## Uniaxial stress of RuO2 (rutile) as a function of strain along [001] under uniaxial stress

The aim is to set the strain along [001] under uniaxial stress so that RuO2 (rutile) reaches a uniaxial stress of −1.3 GPa, to within 0.3 GPa. Calculations with GFN1-xTB in tblite are used for this. Calculations can be run at -1, -0.5, +0.5 and +1 %, and at no other setting.

A first calculation at +1 % gives 2.6 GPa.

The current value is too high. It is known that more stretching needs more tensile stress. This points towards +0.5 %, which gives 1.3 GPa.

Fit a straight line to the last two points. It meets the target at about −0.50 %. So the next run is at −0.5 %, the nearest setting, and gives −1.3 GPa.

Done. At −0.5 % we get −1.3 GPa, which meets the target of −1.3 GPa.